# Biaxial strain in the (001) plane as a control on the volume per atom of CuCl2 (C2/m)

Using PBE+D3(BJ) in VASP, we look for the biaxial strain in the (001) plane that brings the volume per atom of CuCl2 (C2/m) to 20.9 Å³, within 0.1 Å³. We restrict the search to -2.25, -1.5, -0.75 and 0 %, since these are the only settings at which a run is possible.

The first run, at 0 %, gives 21.5 Å³. So far the result is too high. We know that stretching a crystal usually gives it more volume. This points us to −0.75 %, and the run there gives 21.3 Å³. A straight line through the last two runs reaches the target at about −2.25 %. The nearest available setting is −2.25 %, which gives 20.9 Å³. This result meets the target within the tolerance, and the search ends.